The aim here is to find the biaxial strain in the (001) plane that gives Sr2ZrO4 (I4/mmm) a mean nearest-neighbour distance of 2.1584 Å within 0.0007 Å. All calculations were done with r2SCAN in VASP. Only -4.5, -3, -1.5 and 0 % can be used as settings.

The first run, at 0 %, gives 2.1722 Å.

The value so far is too high. Since stretching a crystal usually moves its atoms apart, I moved to -1.5 %, which gave 2.1671 Å.

A straight line through the last two runs reaches the target at about -4.1 %. The nearest available setting is -4.5 %, which gives 2.1586 Å.

This is within the tolerance of the target, so I stopped the search here.